Which of these 14 crystals of three elements has a band gap of 7.227 eV? We accept anything within 0.200 eV and check candidates one by one with WC calculations in PySCF. One thing to keep in mind is that the structures were relaxed with PBEsol before these calculations were done.

Here is the mean atomic mass of each candidate, known before the search starts.

```
candidate                 mean atomic mass (u)
LuYO3 (P3m1)                             62.37
B2AsN (Cm)                               27.64
SmCuSn (P6_3mc)                         110.87
InAlSb2 (P-4m2)                          96.33
TiPtGe (half-Heusler)                   105.19
GaInN2 (P-4m2)                           53.14
YNiSb (half-Heusler)                     89.79
Fe2CoNi (Pmmm)                           57.33
KMgF3 (cubic perovskite)                 24.08
Al2PtMo (P4/mmm)                         86.25
CdZnS2 (P-4m2)                           60.48
Sc3AlN4 (P-43m)                          27.23
Eu2Al3Ga (R-3m)                          75.76
Ba2SnAs2 (Cmc2_1)                       108.64
```

To choose the next candidate, we lean on earlier results for crystals of three elements, which show that those with a higher mean atomic mass mostly have a smaller band gap.

1. Our first choice is TiPtGe, and we get 0.949 eV.
2. As the result falls short of the target, KMgF3, with a lower mean atomic mass of 24.08 u, is calculated next and gives 7.107 eV.

This is the crystal we were looking for, so the search ends here.